At which pressure does the density of Cs2HgPbBr6 (P4/mmm) hit 4.97 g/cm³, within 0.06 g/cm³? We find out by running SevenNet-0 calculations in SevenNet 0.13.0. The settings available for runs are 0, 1.5, 3 and 6 GPa, and only those.

Starting point: 0 GPa, which gives 4.78 g/cm³. So far the result is too low. We know that pressure raises the density, so that points to 1.5 GPa as the next setting. It gives 5.08 g/cm³. This one does not converge on a setting. The target, 4.97 g/cm³, lies between what 0 GPa and 1.5 GPa give, and both are outside the tolerance. 1.5 GPa comes closest with 5.08 g/cm³. Linear interpolation suggests about 0.9 GPa would hit it.